Our task concerns Sr2TiPbO6 (P4/mmm). We look for the pressure at which its mean nearest-neighbour distance is 2.1217 Å, within 0.0020 Å. The calculations use PET-OMAD-S and run in UPET. Only the following settings can be chosen for a run: 0, 2.5, 5 and 7.5 GPa.

We begin at 0 GPa. The first run gives 2.1475 Å. The current value is too high. Here the physics helps, since pressure usually brings the atoms closer together. The next setting is therefore 2.5 GPa. It gives 2.1364 Å.

A straight line through the two latest points crosses the target at roughly 5.8 GPa. So we go to 5 GPa, the nearest setting. This gives 2.1260 Å. The direction was correct, but the step was too small. So we try 7.5 GPa. The result is 2.1163 Å. The search ends without a match. The target is 2.1217 Å. It lies between the results for 5 GPa and 7.5 GPa, which are neighbouring settings. Neither result is within the tolerance. 5 GPa comes closest, with 2.1260 Å. By linear interpolation, the target would be reached at about 6.1 GPa.

The next table repeats each run from the steps above. The rows follow the order of the runs.

```
pressure (GPa)  mean nearest-neighbour distance (Å)
0                                            2.1475
2.5                                          2.1364
5                                            2.1260
7.5                                          2.1163
```